The biaxial strain in the (0001) plane at which Al2AsP (R3m) attains a chosen volume per atom

Using tblite with GFN1-xTB, we looked for the biaxial strain in the (0001) plane at which Al2AsP (R3m) attains a volume per atom of 21.828 Å³, accepting results within 0.070 Å³. Runs are available at -2.4, -1.2, 0, +1.2 and +2.4 % and at no other settings.

At +2.4 %, the starting point, the result is 22.184 Å³. The value so far is too high. Since stretching a crystal usually gives it more volume, the next run moved to 0 %, which gave 21.446 Å³. The linear estimate based on the last two runs is about +1.2 %. Running at +1.2 %, the nearest setting on offer, gives 21.813 Å³. This is within the tolerance of the target value, so the search ends here after three runs.